Selecting a crystal with a target shear modulus from crystals that contain gold

This section seeks, among 11 crystals that contain gold, a crystal whose shear modulus equals 9.14 GPa to within 2.00 GPa, with each candidate calculated in turn using PBEsol as implemented in Quantum ESPRESSO 7.5.

The volume per atom of each candidate, known from earlier calculations, is listed in the following table.

```
candidate      structure  volume per atom (Å³)
TiAlAu2          Heusler                16.169
Co3Au         Cu3Au type                12.127
CsAu           CsCl type                35.834
ZrGaAu      half-Heusler                20.098
NaAuSe          P6_3/mmc                22.600
ScAuSn      half-Heusler                21.993
InAu3         Cu3Au type                17.863
Au4BrN             P-43m                22.026
Na6AgAuO2          Fm-3m                19.161
NbAu3Te3Se           R3m                29.113
ScAuO2              R-3m                13.498
```

For crystals that contain gold, earlier results indicate that a larger volume per atom mostly comes with a lower shear modulus. This relation is used to direct the search. The first crystal calculated is Na6AgAuO2, which gives 20.60 GPa. Since this is too high, a crystal with a larger volume per atom is taken next: ScAuSn, with a volume per atom of 21.993 Å³, which gives 49.98 GPa. The outcome for ScAuSn goes against the rule of thumb, since it lies further from the target, and so the volume per atom cannot be all that matters. The search carries on. Because the value exceeds the target, NbAu3Te3Se is tried next, since its volume per atom of 29.113 Å³ is larger. It returns 17.74 GPa. With the value too high, the next choice is CsAu, which has a larger volume per atom of 35.834 Å³ and gives 8.27 GPa. The search therefore ends with this crystal, which matches the target of 9.14 GPa after four runs.